We look for the biaxial strain in the (010) plane at which AlCu (P2_1/m) has a strain normal to the plane of -0.9 %. A result within 0.2 % of this counts as a match. All runs use PET-MAD-S 1.6 in UPET. Only the following settings are open to us for calculations: -2, -1, +1 and +2 %. Any answer must come from one of these.

The search starts at -1 %, where the result is 0.9 %. Let us use what we know from physics. The current value is too high, and a crystal that is stretched in a plane usually gets thinner across it. That points us toward +1 %, and the calculation gives -0.9 %. We have reached -0.9 % within the tolerance, and the search ends here.